I used revPBE in GPAW to find which of 14 single layers reaches an ionisation energy of 8.0 eV. The tolerance was 0.1 eV, and each run covered one candidate. Before these calculations, the structures were relaxed with PBEsol. From earlier calculations we have the band gap for each candidate:

```
candidate  band gap (eV)
GeSnSe4             0.32
SnSb2Te4            0.62
HfMoSnS6            0.25
HfO2                4.96
HfS2                1.16
HfSnO4              2.83
HfSe2               0.45
CrGeTe3             0.27
WGeTe3              0.15
BePS3               2.18
Ga3Te2Se            1.68
BiSbTeSe2           0.96
SnBi2Te4            0.78
ZrHfS4              1.14
```

Among single layers, a larger band gap mostly goes with a higher ionisation energy. That is what earlier results show. It guided my choice here.

The first candidate is HfSe2. Its ionisation energy comes out as 5.3 eV.

The result is below the target. I moved to a crystal with a larger band gap, HfO2 with 4.96 eV. It comes out at 7.9 eV.

That matches the target of 8.0 eV. The search ends with this crystal, after two runs.